Searching crystals with the rock-salt structure that contain nitrogen for a chosen elastic constant C12

Which of 8 crystals with the rock-salt structure that contain nitrogen has an elastic constant C12 of 81.83 GPa, within 3.00 GPa? The elastic constant C12 is calculated with PBEsol in VASP, one candidate at a time. The formation energy of each candidate is known from earlier calculations:

\begin{tabular}{lr}
\hline
candidate & formation energy (eV/atom) \\
\hline
YN & -1.89 \\
InN & 0.13 \\
ScN & -2.09 \\
TaN & -1.06 \\
GaN & -0.19 \\
BN & 0.29 \\
AlN & -1.42 \\
LaN & -1.42 \\
\hline
\end{tabular}

Previous results for crystals with the rock-salt structure that contain nitrogen suggest a link: a higher formation energy mostly comes with a higher elastic constant C12. The choice of candidates follows this.

The first candidate is TaN. Its elastic constant C12 comes out as 148.40 GPa. The value lies above the target, so the next candidate needs a lower formation energy. YN, with −1.89 eV/atom, gives 82.31 GPa. This crystal meets the target, which ends the search after two runs.